Using GPAW 26.7.0 with PBEsol, we look for the pressure at which the lattice parameter c of Al2NiRh (P4/mmm) comes to 5.7537 Å, to within 0.0030 Å. Runs are possible only at 0, 1.5, 3, 4.5 and 6 GPa.

First run: 0 GPa, giving 5.8063 Å. The value so far is too high. Since pressure usually shortens the lattice parameters, the next run moves to 3 GPa, which gives 5.7759 Å. By a linear estimate, the target lies at about 5.2 GPa. Running at the nearest setting, 4.5 GPa, yields 5.7614 Å. Following a straight line through the last two runs leads to about 5.3 GPa. At 6 GPa, nearest to that, the result is 5.7474 Å. No setting meets the tolerance. The neighbouring settings 4.5 GPa and 6 GPa bracket the target of 5.7537 Å, but neither result lies close enough. Closest is 6 GPa, at 5.7474 Å. A straight line between the two results reaches the target at about 5.3 GPa.